Here we go through 15 crystals that contain platinum, calculating the density of states near the Fermi level of one at a time with PBE in Quantum ESPRESSO, until one reaches 1.50 states/eV per atom within 0.05 states/eV per atom. The volume per atom of each candidate is known from previous calculations and is given in the table.

```
candidate           volume per atom (Å³)
Cs2AuPtH6 (Fm-3m)                  16.93
Ga2Pt3Sb2 (C2/m)                   20.47
PtSi (zinc blende)                 19.98
TiTaPtRu (Pmmm)                    15.75
MnFePt6 (P4/mmm)                   15.02
Ni2Pt (Immm)                       12.61
Al4NiPtRu2 (Pm)                    14.52
Fe2PdPt (P4/mmm)                   13.94
AlPt (CsCl type)                   14.73
NiPt (R-3m)                        13.58
PdPtSi (P-62m)                     14.68
FeCo2Pt (Heusler)                  12.69
TiPdPt2Si4 (Pm)                    15.41
ZrPtSi2 (Pmn2_1)                   15.94
MnCoPdPt (Pmm2)                    14.12
```

The choice is guided by a trend seen in earlier results for crystals that contain platinum: a larger volume per atom mostly means a lower density of states near the Fermi level.

First we calculate Al4NiPtRu2 and obtain 0.57 states/eV per atom.

That falls short. A crystal with a smaller volume per atom is next, namely Ni2Pt at 12.61 Å³, giving 1.51 states/eV per atom.

This crystal is the one we were looking for.